The task is to find, among 11 crystals that contain magnesium, one with a transverse speed of sound of 0.911 km/s, within 0.100 km/s. Candidates are calculated one after another with MACE-MPA-0 in MACE 0.3.16. The mean nearest-neighbour distance of each candidate is known from earlier calculations and is listed in the table below.

| candidate | mean nearest-neighbour distance (Å) |
|---|---|
| Mg4Zn3O7 (C2/m) | 2.13 |
| MgZn4CuO6 (P3m1) | 1.99 |
| Mg4SiGeO8 (C2/m) | 1.89 |
| Mg2PCl (R3m) | 2.46 |
| Y2Mg3Bi4 (P-43m) | 3.02 |
| Mg4ZrHfO8 (C2/m) | 2.05 |
| Mg2MoSiO7 (Cm) | 1.78 |
| Mg2ZnCdTe4 (R3m) | 2.78 |
| LiMgGa2 (P2/m) | 2.83 |
| MgHgSe2 (P3m1) | 2.64 |
| Mg3Zn2O5 (C2/m) | 2.13 |

Earlier results for crystals that contain magnesium show that those with a larger mean nearest-neighbour distance mostly have a lower transverse speed of sound, and we use this to guide the choice.

We start with LiMgGa2, which gives 2.188 km/s.

Since the result is above the target, the next candidate should have a larger mean nearest-neighbour distance. We choose Y2Mg3Bi4 (3.02 Å), which gives 0.915 km/s.

That is within the tolerance, so the search ends with this crystal.